Calculations with WC in SIESTA are used to find at which biaxial strain in the (111) plane the mean nearest-neighbour distance of Mg3ZnTe4 (P-43m) comes to 2.7217 Å, within 0.0020 Å. Runs could be performed at 0, +1.5, +3 and +4.5 % and at no other settings.

To begin with, a run at 0 % gives 2.7008 Å. The value so far was too low. Since stretching a crystal usually moves its atoms apart, the next run moved to +3 %, which gave 2.7171 Å. A straight line through the last two runs reaches the target at about +3.8 %. The nearest available setting is +4.5 %, which gives 2.7252 Å. Between +3 % and +4.5 %, which are neighbours among the available settings, the target of 2.7217 Å is crossed, yet both results miss the tolerance. Of these, +4.5 % comes closest at 2.7252 Å. Linear interpolation places the target near +3.9 %.